**Finding the share of Ga replaced by Al that gives Ga3InO6 (R3) a chosen formation energy**

The target is a formation energy of -1.79 eV/atom for Ga3InO6 (R3), with a tolerance of 0.05 eV/atom. Runs with PW91 in VASP 6.6.1 are made at different values of the share of Ga replaced by Al until it is met. Calculations are available only at 0, 33.3, 66.7 and 100 %.

At 100 %, the first calculation gives -2.70 eV/atom. The opening run, at an outermost setting, returned a value below the target. All remaining candidates lie on one side of it. The search continues with 66.7 %, which gives -2.40 eV/atom.

The value moved toward the target but did not reach it. A run further along, at 0 %, gives -1.80 eV/atom. This result is within the tolerance. No further run is needed.

The following table summarizes every run in chronological order.

| share replaced (%) | formation energy (eV/atom) |
|---|---|
| 100 | -2.70 |
| 66.7 | -2.40 |
| 0 | -1.80 |